The question for SiSn (zinc blende) is at which thickness of a hydrogen-capped film with (110) faces its ionisation energy reaches 4.52 eV, within 0.01 eV. We answer it with PBE calculations in GPAW. These calculations start from structures relaxed with PBEsol, not with the method used for the properties themselves. Runs exist for 6.4, 8.5, 10.6 and 12.7 Å and for no other settings, so the question has to be answered on this grid.

We start at 12.7 Å and obtain 4.49 eV.

Since the first run, made at the end of the range, gave a value that was too low, every setting that could raise it lies on the same side. We take 10.6 Å next and find 4.52 eV. The result therefore meets the target of 4.52 eV within the tolerance, and we end the search.